Screening sheets that contain selenium by electron affinity

Which of 10 sheets that contain selenium gives an electron affinity of 3.678 eV? We accept results within 0.050 eV. Calculations use HSE06 in VASP 6.6.1, one candidate at a time. The crystal structures were relaxed beforehand with PBE+D3(BJ). We already have band gaps for all candidates from earlier calculations. They are listed below.

```
candidate                   form  band gap (eV)
GeAsSe                  2 layers           2.44
LiHf2CuSe5              2 layers           1.09
Sb2Se3                  2 layers           1.22
ZrSe2               single layer           1.06
MoSe2       parallel, Se over Se           1.97
WMoSe4                  2 layers           1.68
P2Se3               single layer           2.69
Bi2Te2Se    parallel, Te over Bi           0.97
ZrHf2Se6                2 layers           1.00
Sb2TeSeS            single layer           1.06
```

Earlier results for sheets that contain selenium show a trend. Those with a larger band gap mostly have a smaller electron affinity. We use this to guide the choice.

The first candidate is WMoSe4. Its electron affinity comes out as 3.737 eV. Too high. We move to a larger band gap and try MoSe2 (1.97 eV). The result is 3.742 eV. The result for MoSe2 moved away from the target, against the rule of thumb. So the band gap is not all that matters. Since the value is too high, we look for a larger band gap. GeAsSe has 2.44 eV. It gives 3.702 eV. This crystal matches the target within the tolerance. The search is done.